Target band gap: a search among crystals that contain tellurium

Candidates: 10 crystals that contain tellurium. Wanted: a band gap of 0.162 eV, tolerance 0.030 eV. The band gap is computed candidate by candidate with PBE in GPAW 26.7.0. Table of volumes per atom, one per candidate, from earlier calculations:

| candidate | volume per atom (Å³) |
|---|---|
| RbKTe (half-Heusler) | 49.840 |
| MnCd4Te5 (Imm2) | 34.897 |
| Cd5HgTe3S3 (Pm) | 30.697 |
| KTiTeO (Pmm2) | 27.459 |
| ZnCdHgTe3 (Cc) | 33.777 |
| InTe (NiAs type) | 31.117 |
| TlSbTe2 (R-3m) | 34.458 |
| Sr2CuTeO2 (P4/mmm) | 20.095 |
| MoTeO6 (P4/mmm) | 13.717 |
| NaLiCu2Te2 (P-3m1) | 21.498 |

For crystals that contain tellurium, earlier results link volume per atom and band gap. A larger volume per atom mostly means a larger band gap. The next candidate is chosen on that basis.

Candidate 1 is MnCd4Te5. The calculated band gap is 0.438 eV. The value is too high, so the search moves to a smaller volume per atom. Cd5HgTe3S3 has 30.697 Å³, and its result is 0.165 eV. This is the crystal the search was for. The search ends.